# Dependence of the volume per atom of WMoO6 (I4/mmm) on the pressure

For WMoO6 (I4/mmm), the pressure is varied until the calculated volume per atom equals 14.148 Å³ within 0.020 Å³. All runs use MACE-MPA-0 in MACE. Calculations are available only at the settings 0, 2.5, 5 and 7.5 GPa.

The initial run is made at 0 GPa and gives 14.326 Å³. The value so far is too high. Since pressure lowers the volume per atom, the next run used 5 GPa, which gave 13.984 Å³.

A straight line through the last two runs reaches the target at about 2.6 GPa. The nearest available setting is 2.5 GPa, which gives 14.150 Å³. That result is within the tolerance, and the search is complete after three runs.